This part of the data set asks at which pressure the density of TaAl3 (I4/mmm) reaches 7.03 g/cm³, within 0.02 g/cm³. The answer comes from calculations with rev-vdW-DF2 in VASP 6.6.1. The data set contains runs for 0, 3, 6 and 9 GPa, and for no other settings.

The first setting tried is 0 GPa, and the result is 6.88 g/cm³. We know that pressure raises the density. With the value so far too low, the next run is placed at 6 GPa. It gives 7.17 g/cm³.

A straight line through the last two runs reaches the target at about 3.1 GPa. The nearest available setting is 3 GPa, which gives 7.03 g/cm³. This meets the target of 7.03 g/cm³ within the tolerance. The search took three runs in total.